## Finding a target minimum direct gap within crystals that contain caesium

Goal: a minimum direct gap of 4.68 eV, with a tolerance of 0.20 eV. Candidates: 10 crystals that contain caesium. Method: r2SCAN in VASP, one crystal per run. All crystals were relaxed with PBEsol first. Each candidate comes with a known mean atomic mass, as follows:

| candidate | structure | mean atomic mass (u) |
|---|---|---|
| Cs2YAgCl6 | Fm-3m | 67.5 |
| Cs3Rb5O4 | R3m | 74.2 |
| Cs2LiBiCl6 | P4/mmm | 69.4 |
| CsCSN | Pnma | 47.7 |
| Cs2LiBiI6 | P4/mmm | 124.3 |
| CsKPb2I6 | P4/mmm | 134.8 |
| Cs2Pb2IBr5 | Cmmm | 120.7 |
| Cs2Sn2BrCl5 | Cmmm | 76.0 |
| CsPbCl3 | Pnma | 89.3 |
| CsRbCl2 | P-3m1 | 72.3 |

The choice rests on earlier results for crystals that contain caesium. There, the minimum direct gap is mostly smaller where the mean atomic mass is higher. Cs2Sn2BrCl5 comes first, with a minimum direct gap of 0.71 eV. The last result is below the target, so the search moves to a lower mean atomic mass. Cs2YAgCl6, with 67.5 u, gives 4.57 eV. Done in two runs: this crystal is the one that was looked for.